The goal was to identify which of 9 crystals of space group P31m has a minimum optical phonon frequency of 43.6 cm⁻¹ to within 2.0 cm⁻¹. For this purpose, the minimum optical phonon frequency was calculated with MACE-MPA-0 in MACE, one candidate after another.

The candidates and their mean nearest-neighbour distance, taken from earlier calculations, are summarised in the following table.

| candidate | mean nearest-neighbour distance (Å) |
|---|---|
| Mg3Si2GeAs6 | 2.43 |
| Al6As3P2N | 2.22 |
| Mg3Si2GeP6 | 2.31 |
| MgZn2Cd3O6 | 2.05 |
| Zn6Te5S | 2.55 |
| Mg3Si2GeN6 | 1.81 |
| Mg3Si2GeSb6 | 2.65 |
| Zn6Te5Se | 2.61 |
| GePb6C5 | 2.34 |

Earlier results for crystals of space group P31m show that those with a larger mean nearest-neighbour distance mostly have a lower minimum optical phonon frequency, and this trend guided the choice among the candidates.

The initial calculation, for GePb6C5, gives 51.1 cm⁻¹.

This is above the target, so we turned to a crystal with a larger mean nearest-neighbour distance, namely Zn6Te5S (2.55 Å), which gives 44.6 cm⁻¹.

Its value matches the target of 43.6 cm⁻¹ within the tolerance, so this is the crystal that was sought.